**The mean nearest-neighbour distance of crystals that contain oxygen: locating a match**

Which of 14 crystals that contain oxygen has a mean nearest-neighbour distance of 2.224 Å, within 0.030 Å? We calculate the mean nearest-neighbour distance one candidate at a time with r2SCAN in VASP 6.6.1. Each candidate comes with a known mean atomic mass, listed below.

```
candidate             mean atomic mass (u)
SnSiO4 (P6_3)                         35.1
HfSi3O8 (P3m1)                        32.6
YO (rock salt)                        52.5
GaCdCuO3 (P3m1)                       48.9
Sc2TaNbO8 (Immm)                      41.0
Sc2O3 (Ia-3)                          27.6
CsO (Immm)                            74.5
Sr2Ti2P2OF2 (I4/mmm)                  43.0
BaCaSn2O6 (Amm2)                      51.1
SrTiO2 (R3m)                          41.9
Al2SiO5 (C2/c)                        20.3
PtSnO2 (R-3m)                         86.4
NiO (rock salt)                       37.3
BaTi2PbO6 (Amm2)                      53.6
```

To choose candidates, we use a trend from earlier results: among crystals that contain oxygen, a higher mean atomic mass mostly comes with a larger mean nearest-neighbour distance.

First we compute SrTiO2 and find a mean nearest-neighbour distance of 2.045 Å.

Since the value is too low, we choose BaTi2PbO6, with a higher mean atomic mass of 53.6 u, and obtain 2.034 Å.

This result for BaTi2PbO6 departs from the target despite its mean atomic mass, so the rule of thumb has limits. The search goes on. We need a higher mean atomic mass and take CsO, with 74.5 u. It returns 2.232 Å.

The result satisfies the target 2.224 Å, so the search ends here. It takes three runs.